### Finding the right strain along [100] under uniaxial stress for the mean nearest-neighbour distance of Sn2Sb2Se5 (Cm)

Which strain along [100] under uniaxial stress puts the mean nearest-neighbour distance of Sn2Sb2Se5 (Cm) at 2.7404 Å, allowing 0.0004 Å either way? Runs with r2SCAN in VASP provide the answer. The calculations could be run only at -3, -2, -1 and 0 %.

The search begins at 0 %, which gives 2.7350 Å. The first result, from an end of the range, was too low. All remaining settings lie on one side of it. The next choice is -1 %. That run returns 2.7381 Å. Following a straight line through the last two points leads to about -1.7 %. The nearest setting on offer is -2 %, and it yields 2.7406 Å. That is within the tolerance, so the search ends here.

The runs are gathered in the table that follows. Their order matches the order in which they were made.

```json
[
  {"strain (%)": 0, "mean nearest-neighbour distance (Å)": 2.7350},
  {"strain (%)": -1, "mean nearest-neighbour distance (Å)": 2.7381},
  {"strain (%)": -2, "mean nearest-neighbour distance (Å)": 2.7406}
]
```